The volume per atom of FeMo (Cmme) is to be brought to 13.282 Å³, within 0.007 Å³, by varying the strain along [100] under uniaxial stress. Each run is a PBEsol calculation in VASP. Only the settings -1, 0, +1 and +2 % are available for runs.

The first run, at 0 %, gives 13.270 Å³.

The result so far is too low. As stretching a crystal usually gives it more volume, the search moves to +2 %, which yields 13.335 Å³.

The target lies between the results at 0 % and +2 %, so the next run is at +1 %. It gives 13.303 Å³.

The target 13.282 Å³ lies between the results of the neighbouring settings 0 % and +1 %, yet both miss the tolerance. Closest: 0 %, giving 13.270 Å³. Linear interpolation puts the target at about +0.4 %.